For Al2Ga2InSb5 (Cm), I determine with PBE calculations in GPAW the share of Sb replaced by As at which the lattice parameter a comes to 14.78 Å within 0.05 Å. The settings available to me were 0, 20, 60, 80 and 100 %, and I have no results in between.

My first run, at 80 %, gives 13.90 Å. Since the result is too low and one run does not indicate the direction, I add a run at 60 %, which gives 14.11 Å. Since the previous step went the right way but not far enough, the next run is at 20 %. The result is 14.56 Å. Drawing a straight line through the two most recent results, I place the target at about 0 %. The calculation at 0 %, the closest setting available, yields 14.75 Å. This matches the target of 14.78 Å within the tolerance, so I stopped the search after four runs.